**Which of the crystals that contain potassium has the wanted band gap**

The aim is a band gap of 3.5 eV, within 0.2 eV, among 12 crystals that contain potassium. Each candidate gets its own HSE06@PBE calculation in GPAW. Relaxation of the structures was done separately, with r2SCAN, ahead of these runs. Candidates and their known mean atomic mass:

| candidate | mean atomic mass (u) |
|---|---|
| KZr2BiO6 (P4/mmm) | 52.7 |
| KHF2 (I4/mcm) | 19.5 |
| K2TaSbO6 (P4/mmm) | 47.7 |
| KHf2BiS6 (P4/mmm) | 79.7 |
| KSrCl3 (P4/mbm) | 46.6 |
| KTlPb2I6 (Amm2) | 141.9 |
| CsKGeH6O6 (R3) | 23.1 |
| KSi2BO6 (P2_12_12_1) | 20.2 |
| K2NaTaNb2O9 (Pm) | 40.8 |
| K4ZnAs2 (R-3m) | 53.1 |
| Cs2KSbI6 (Fm-3m) | 118.8 |
| KYS2 (R-3m) | 48.0 |

For crystals that contain potassium, past results show a higher mean atomic mass usually together with a smaller band gap. Candidates are picked accordingly.

1. Starting with Cs2KSbI6, the result is 3.0 eV.
2. Below target, so the next pick is K4ZnAs2, whose mean atomic mass, 53.1 u, is lower. Result: 1.3 eV.
3. This goes the wrong way, with K4ZnAs2 further from the target than the previous candidate. More than mean atomic mass matters here, and the search carries on. With the value too low, KSi2BO6 comes next for its lower mean atomic mass of 20.2 u, and it gives 7.4 eV.
4. The two most recent results, joined by a straight line, point to a mean atomic mass of roughly 41.2 u. K2NaTaNb2O9, with 40.8 u, is the nearest remaining candidate, and its calculation gave 3.9 eV.
5. The linear estimate from the last two results is a mean atomic mass of about 43.2 u. Of the crystals left, KSrCl3, at 46.6 u, is nearest, and it gives 6.0 eV.
6. KSrCl3 moves the value away from the target, contrary to the rule of thumb. The mean atomic mass alone does not decide the outcome, so the search continues. With the value too high, KYS2 comes next for its higher mean atomic mass of 48.0 u, and it gives 3.4 eV.

This is the crystal we were looking for, so the search stops here.